The task is to find, among 10 crystals of four elements, a crystal whose mean nearest-neighbour distance lies within 0.020 Å of 2.427 Å. Candidates are calculated one after the other with LDA in VASP 6.6.1.

The table below gives the known mean atomic mass of each candidate.

```
candidate,mean atomic mass (u)
NbCoRuMo (Pmmm),87
ZrTiSiGe (Pmmm),60
Sr3MgPtO6 (R-3c),53
Hf2Sn2Pb3C3 (R3m),125
TiNb2NiCu6 (P4mm),67
Al5SbAs3P (R3m),51
MgGe2SnO7 (C2),36
TiNbCN (P3m1),42
Al6SbAs3N2 (P3m1),45
TaNbW2S8 (P-6m2),75
```

Among crystals of four elements, a higher mean atomic mass has mostly gone with a larger mean nearest-neighbour distance in earlier results, and the search uses this as a guide.

Al6SbAs3N2 is calculated first. Its mean nearest-neighbour distance is 2.180 Å.

With the value too low, a candidate with a higher mean atomic mass follows. TiNb2NiCu6, whose mean atomic mass is 67 u, gives 2.470 Å.

A straight line through the last two results puts the target at a mean atomic mass of about 64 u. Of the candidates left, ZrTiSiGe comes nearest (60 u), and it gives 2.688 Å.

Contrary to the rule of thumb, ZrTiSiGe lies further from the target, which shows that the mean atomic mass alone does not decide the result. The search goes on. With the value too high, a candidate with a lower mean atomic mass follows. Al5SbAs3P, whose mean atomic mass is 51 u, gives 2.439 Å.

With this, the search has found the crystal it was looking for after four runs.